Here we search for the share of Cu replaced by Ag that brings the lattice parameter c of LiCuS (P4_2/mmc) to 5.865 Å, to within 0.010 Å. Each trial is a calculation with PET-OMAD-S in UPET. Only 0, 25, 50, 75 and 100 % are available as settings for the runs, and any answer must be chosen from among them.

The first run is made at 50 % and gives a value of 5.647 Å.

The value falls short of the target, but we need a second point to see the trend. At 100 % we obtain 5.868 Å.

That result is close enough to the target, 5.865 Å, and the search ends after two runs.

For a more precise answer, interpolation between the runs puts exactly 5.865 Å at about 99.3 %.